Calculations with r2SCAN in the unnamed plane-wave code were run on one candidate at a time to find which of 11 crystals that contain niobium had a formation energy of -0.46 eV/atom, within 0.06 eV/atom. For each candidate, mean nearest-neighbour distance was available from earlier calculations and is shown here.

| candidate | mean nearest-neighbour distance (Å) |
|---|---|
| TaNbS5 (P2/m) | 2.333 |
| Nb5VNi2 (P-4m2) | 2.558 |
| TaNb3C3 (R3m) | 2.197 |
| NbWSi2Ge2 (Cmmm) | 2.669 |
| Zr2NbCN2 (P3m1) | 2.255 |
| Nb2V2CN3 (Imm2) | 2.115 |
| Zr3NbN4 (P-6m2) | 2.253 |
| NbRu3Si2 (P4/mmm) | 2.537 |
| ZrNb3CN3 (Amm2) | 2.179 |
| TaNbTe8 (P422) | 2.893 |
| NbGeO4 (Cmmm) | 1.911 |

Candidates were picked using a trend seen in earlier results for crystals that contain niobium, where those with a larger mean nearest-neighbour distance mostly showed a higher formation energy.

The first calculation, for ZrNb3CN3, gave -1.22 eV/atom. Since the last result fell short of the target, NbRu3Si2 was tried next, as its mean nearest-neighbour distance of 2.537 Å was larger. It gave -0.56 eV/atom. The last two results, joined by a straight line, suggested a mean nearest-neighbour distance of about 2.591 Å. The next run was therefore for Nb5VNi2, at 2.558 Å, and gave -0.06 eV/atom. Outcome of the search: no match. Following the results and the rule used to choose candidates, the mean nearest-neighbour distance of the wanted crystal was expected to lie between 2.537 Å and 2.558 Å. No untried candidate was in that window. The closest value, -0.56 eV/atom, came from NbRu3Si2.